We wish to know the biaxial strain in the (0001) plane at which the mean nearest-neighbour distance of TaN (NiAs type) comes to 2.19 Å, give or take 0.01 Å. Calculations with optB88-vdW, carried out in CP2K, will settle the question. The settings at which a run can be made are -4.5, -3, -1.5 and 0 %, and none besides.

A first calculation at 0 % yields 2.23 Å. As the current value is too high and stretching a crystal usually moves its atoms apart, the search moves to -1.5 %. This gives 2.22 Å. The direction was correct but the distance too small, so -3 % comes next, giving 2.21 Å. We moved in the right direction but fell short, and the next run is therefore at -4.5 %. It yields 2.19 Å. This is within the tolerance, so the search stops here.